The question is which of 14 gallium-doped crystals has a substitution energy of 4.13 eV, within 0.10 eV. The substitution energy is calculated with PBEsol in the unnamed code, one candidate at a time.

Known values of the change in volume per atom from earlier calculations are listed for all candidates.

```json
[
  {"candidate": "SiGe6C", "crystal structure": "P3m1", "defect": "Ga-doped, cell of 32 atoms", "change in volume (%)": -0.28},
  {"candidate": "MgZn4CdO6", "crystal structure": "Cm", "defect": "Ga-doped, cell of 24 atoms", "change in volume (%)": 0.82},
  {"candidate": "MgCd3Te4", "crystal structure": "R3m", "defect": "Ga-doped, cell of 32 atoms", "change in volume (%)": 0.04},
  {"candidate": "ThNi2Ge2", "crystal structure": "I4/mmm", "defect": "Ga-doped, +0.75% biaxial strain in the (001) plane, cell of 25 atoms", "change in volume (%)": -0.03},
  {"candidate": "Cr3Ge2", "crystal structure": "P-6m2", "defect": "Ga-doped, cell of 30 atoms", "change in volume (%)": 0.02},
  {"candidate": "InPd3", "crystal structure": "I4/mmm", "defect": "Ga-doped, cell of 32 atoms", "change in volume (%)": -0.97},
  {"candidate": "NbAl2Ni", "crystal structure": "I-4m2", "defect": "Ga-doped, cell of 36 atoms", "change in volume (%)": -0.07},
  {"candidate": "Zn4BeTe2Se3", "crystal structure": "Imm2", "defect": "Ga-doped, cell of 30 atoms", "change in volume (%)": 1.36},
  {"candidate": "Mg2Zn4Te3S3", "crystal structure": "Cm", "defect": "Ga-doped, cell of 36 atoms", "change in volume (%)": 1.09},
  {"candidate": "AlN", "crystal structure": "wurtzite", "defect": "Ga-doped, +2.4% biaxial strain in the (0001) plane, cell of 72 atoms", "change in volume (%)": 0.20},
  {"candidate": "Mg3ZnO4", "crystal structure": "Pm-3m", "defect": "Ga-doped, cell of 32 atoms", "change in volume (%)": 2.06},
  {"candidate": "Zr2InC", "crystal structure": "P6_3/mmc", "defect": "Ga-doped, cell of 32 atoms", "change in volume (%)": -0.82},
  {"candidate": "PdPtSi2", "crystal structure": "Pmc2_1", "defect": "Ga-doped, cell of 32 atoms", "change in volume (%)": 0.61},
  {"candidate": "AlFeCo2", "crystal structure": "Heusler", "defect": "Ga-doped, cell of 32 atoms", "change in volume (%)": 0.06}
]
```

Earlier results cover gallium-doped crystals. Within this group, the substitution energy is mostly higher when the change in volume per atom is larger. This trend guides the next choice.

The first candidate is Ga-doped ThNi2Ge2. Its substitution energy comes out as 0.43 eV. The last result is too low. A crystal with a larger change in volume per atom is next. This is Ga-doped Mg3ZnO4, with a change in volume per atom of 2.06 %. It gives 4.17 eV. The condition is fulfilled by this crystal. No further candidates are examined.